Sought here is the pressure that gives SiGeO4 (P2_12_12) a density of 5.430 g/cm³ within 0.008 g/cm³. The values come from PET-OMAD-S in UPET. Sampling is restricted to 0, 2, 4 and 8 GPa, with nothing in between.

Starting at 0 GPa yields 5.394 g/cm³. So far the result is too low. Because pressure raises the density, the search turns to 2 GPa. The run there gives 5.434 g/cm³. The target of 5.430 g/cm³ is met within the tolerance, and the search is complete after two runs. Exactly 5.430 g/cm³ would correspond, by interpolation, to about 1.80 GPa.